The question here is which shear strain between [1-100] and [0001] gives TiNbCo4 (R-3m) a mean nearest-neighbour distance of 2.4707 Å, within 0.0007 Å, and we settled it with PET-OMat-S calculations in UPET. The available runs are restricted to 0, +0.75, +1.5 and +2.25 %, and intermediate settings were not computed.

The search began at 0 %, where the value is 2.4749 Å. With the first run at an extreme setting giving too high a value, there was only one way to go, and +0.75 % was run next, giving 2.4708 Å. That settles it: +0.75 % gives 2.4708 Å, which meets the target.